The aim is to determine at which biaxial strain in the (001) plane the minimum direct gap of Al5As4P (I-4) reaches 1.61 eV, within 0.04 eV. This is addressed with calculations at the PBE+D3(BJ) level in Quantum ESPRESSO. The geometries were not optimized with the present method. They had been relaxed with PBEsol in advance. Calculations are available only at -4.5, -3, -1.5 and 0 %.

A first calculation at 0 % yields 1.89 eV. A value that is too high at the very edge of the range leaves only one direction open. Accordingly, -3 % is tried next, with a result of 1.54 eV. The results at -3 % and 0 % lie on either side of the target. A run at -1.5 %, which falls between them, gives 1.72 eV. The target of 1.61 eV lies between the results for -3 % and -1.5 %, which are neighbouring settings, but neither result is within the tolerance. The closer of the two is -3 %, with 1.54 eV. Linear interpolation between the two results reaches the target at about -2.4 %.